### Finding a crystal with a chosen band gap among crystals that contain aluminium

The band gap should be 2.613 eV, within 0.100 eV. Candidates: 10 crystals that contain aluminium, calculated in turn with WC in GPAW.

Earlier calculations give the mean nearest-neighbour distance of each candidate:

| candidate | mean nearest-neighbour distance (Å) |
|---|---|
| TiAl (P4/nmm) | 2.8091 |
| MgAlGaO4 (Imma) | 1.9475 |
| Al4As3P (I-42m) | 2.4107 |
| YAl2 (cubic Laves) | 2.9209 |
| AlAu (P4/nmm) | 2.5802 |
| Nb2AlCu (Pmmm) | 2.7193 |
| Al2Ru (I4/mmm) | 2.5903 |
| ZnAlInTe2S2 (C2) | 2.4169 |
| AlSb (zinc blende) | 2.6631 |
| Al2GaInN4 (P-42m) | 1.9493 |

Among crystals that contain aluminium, a larger mean nearest-neighbour distance has mostly gone with a smaller band gap in earlier results. The search uses this to pick candidates.

MgAlGaO4 is calculated first and gives 3.841 eV. To bring the value down, Al4As3P is chosen for its larger mean nearest-neighbour distance (2.4107 Å). Result: 1.239 eV. To bring the value up, Al2GaInN4 is chosen for its smaller mean nearest-neighbour distance (1.9493 Å). Result: 1.837 eV. Outcome of the search: no match. By the guiding rule and the data, the wanted mean nearest-neighbour distance lies between 1.9475 Å and 1.9493 Å, and no untried candidate has a value between these two. Runs made: three runs. Closest value: 1.837 eV, for Al2GaInN4.